The in-plane stress of AlGa2In2Sb5 (Imm2) depends on the biaxial strain in the (001) plane. Target: 1.814 GPa, tolerance 0.200 GPa. Each run is a PBE+D3(BJ) calculation in SIESTA 5.4.2. The calculations cover -3, -1.5, +1.5 and +3 %. No other settings are available.

The first run is at -3 %. It gives -2.360 GPa. Current result: too low. From physics, more stretching needs more tensile stress. So the search moves to -1.5 %. Result: -1.119 GPa. A straight line through the last two runs reaches the target at about +2.0 %. The nearest available setting is +1.5 %. It gives 0.959 GPa. By a straight line through the last two results, the target lies at about +2.7 %. Closest setting: +3 %. It gives 1.847 GPa. That meets the target of 1.814 GPa within the tolerance. No further runs are needed.

The runs above are summarized in the table below, oldest first.

\begin{tabular}{lr}
\hline
strain (\%) & in-plane stress (GPa) \\
\hline
-3 & -2.360 \\
-1.5 & -1.119 \\
1.5 & 0.959 \\
3 & 1.847 \\
\hline
\end{tabular}